This search examines 12 crystals that contain antimony for an effective hole mass of 0.402 mₑ, with a tolerance of 0.009 mₑ. Each candidate is calculated individually with r2SCAN, using the unnamed plane-wave code. Earlier calculations provide the band gap for every candidate, as given in the following table.

```
candidate         structure  band gap (eV)
B6SbP5                 P31m           1.23
MgZnSi2Sb2As2            C2           0.77
ScPtSb         half-Heusler           0.75
BSb             zinc blende           0.86
Al4SbAs2P               R3m           0.79
AlGa2Sb2As           C222_1           0.79
GaSb4As5                 Cm           0.88
Sr2MgSb2             Cmc2_1           1.27
TiCoSb         half-Heusler           1.20
Al3Ga2InSb4P2            C2           0.62
AlB2Sb2As              P3m1           0.90
Ga6SbAs2P3               Pm           0.78
```

The choice of candidates is guided by earlier results for crystals that contain antimony, in which a larger band gap mostly accompanies a larger effective hole mass. The first calculation, for AlGa2Sb2As, gives 0.134 mₑ. This is too low, so a crystal with a larger band gap is taken next. The choice is TiCoSb, with a band gap of 1.20 eV, and it gives 0.706 mₑ. The value is above the target. A smaller band gap is therefore sought, and GaSb4As5 (0.88 eV) is calculated next, giving 0.404 mₑ. Accordingly, this is the crystal sought, and the search is concluded.